**Finding the biaxial strain in the (0001) plane that gives AlRuBi2O6 (R-3) a chosen density**

At what biaxial strain in the (0001) plane does the density of AlRuBi2O6 (R-3) reach 9.267 g/cm³, within 0.010 g/cm³? We answer this with calculations using PBEsol in VASP. Only the following settings are available for runs: 0, +0.5, +1 and +1.5 %.

At 0 %, the starting point, the result is 9.290 g/cm³. At this stage the value is too high. Physics helps with the next step: stretching a crystal usually lowers its density. We therefore choose +1 %, which gives 9.181 g/cm³.

The target lies between the results at 0 % and +1 %, so we try +0.5 %, which lies between them. It gives 9.236 g/cm³. The available settings 0 % and +0.5 % are neighbours, and the target of 9.267 g/cm³ lies between their results, yet neither result is within the tolerance. The closest of the two is 0 %, with 9.290 g/cm³. A straight line between the two results reaches the target at about +0.21 %.